Li4TiNb3 (Im-3m): the biaxial strain in the (111) plane required for a given volume per atom

Calculations with MACE-MPA-0 in MACE 0.3.16 were used to find the biaxial strain in the (111) plane at which Li4TiNb3 (Im-3m) has a volume per atom of 14.62 Å³, within 0.04 Å³. Only -3, -2, -1 and 0 % are available as settings for these runs.

First, a run at 0 % was made, giving 14.87 Å³.

Because the result so far was too high and stretching a crystal usually gives it more volume, -2 % was chosen next. It gave 14.38 Å³.

A straight line through the last two runs reaches the target at about -1.0 %. The nearest available setting, -1 %, was run next and gave 14.62 Å³.

This lies within the tolerance, and the search was stopped after three runs.